We look for a band gap of 3.401 eV, within 0.200 eV, among 10 crystals of four elements. The band gap is calculated with r2SCAN in Quantum ESPRESSO, one candidate at a time. We did not relax the structures with the same method. That step was done with PBEsol.

For each candidate we already know the mean atomic mass. The table lists it.

| candidate | mean atomic mass (u) |
|---|---|
| CsRbZrF6 (P3m1) | 47 |
| KNaH2O2 (Pm) | 16 |
| Fe4Ni2PdPt (Pmm2) | 80 |
| Sr2HfTiO6 (P4/mbm) | 50 |
| Sr2ZrTiO6 (P4/mbm) | 41 |
| Ba2ZrTiO6 (Amm2) | 51 |
| ZrVCN (P3m1) | 42 |
| TaNbCrN3 (P3m1) | 61 |
| Ta4WCN4 (P3m1) | 98 |
| LaYAl2O6 (R32) | 38 |

We can lean on earlier results for crystals of four elements. In those, crystals with a higher mean atomic mass mostly had a smaller band gap. The choice follows this trend.

We start with LaYAl2O6. The result is 5.306 eV. Too high. The next candidate should have a higher mean atomic mass. We choose Ba2ZrTiO6, whose mean atomic mass is 51 u, and get 3.330 eV. That is close enough to 3.401 eV. This crystal is the one we wanted.